Among 11 crystals that contain indium, we look for one whose maximum atomic spin moment is 1.73 μB, to within 0.20 μB. Each candidate is calculated in turn with PBE+U, using VASP.

Previous calculations provide the volume per atom for all candidates. They are shown in the table that follows.

| candidate | structure | volume per atom (Å³) |
|---|---|---|
| Ba3GdInS6 | R-3c | 27.3 |
| Mn2In3CoO9 | Cmc2_1 | 11.9 |
| CrIn2NiO6 | P2_1/c | 10.9 |
| Eu7Ga12InCo4 | P4/m | 22.0 |
| K2MnInF6 | Fm-3m | 17.2 |
| Ca2InNiO5 | Ima2 | 13.1 |
| MnIn2CoO6 | P2_1/c | 11.0 |
| Na2Mn3InO8 | R-3m | 12.3 |
| EuAlIn6Pt2 | I4/mmm | 23.6 |
| V2In3Co3O14 | Cm | 14.3 |
| ZnCr3InO8 | P6_3mc | 11.5 |

Within crystals that contain indium, earlier results show a larger volume per atom mostly paired with a larger maximum atomic spin moment, and this is what guides the choice here.

We begin with Ca2InNiO5 and obtain 1.49 μB. The value falls short, so we pick K2MnInF6, whose volume per atom is larger at 17.2 Å³. It yields 4.61 μB. By a linear estimate the target should lie at a volume per atom of about 13.4 Å³. No remaining candidate is closer than V2In3Co3O14, at 14.3 Å³, and its result is 2.99 μB. At this point the search ends without a match. The results so far, together with the rule that guided the search, indicate that the crystal we want should have a volume per atom between 13.1 Å³ and 14.3 Å³. None of the untried candidates falls in that range. The closest result came from Ca2InNiO5, at 1.49 μB.